For Mg2Cd2HgS5 (R3m), the strain along [0001] under uniaxial stress is sought at which the volume per atom equals 24.304 Å³ to within 0.010 Å³. The runs are done with PBEsol in SIESTA. Runs are available only at -2.25, -1.5, -0.75 and 0 %.

A first calculation at -2.25 % yields 24.101 Å³.

It is known that stretching a crystal usually gives it more volume. The value so far being too low, -0.75 % was chosen next and gave 24.238 Å³.

A linear estimate points to roughly -0.03 %, so the next run is at the nearest setting, 0 %. It gives 24.308 Å³.

This meets the target of 24.304 Å³ within the tolerance, and the search stops after three runs.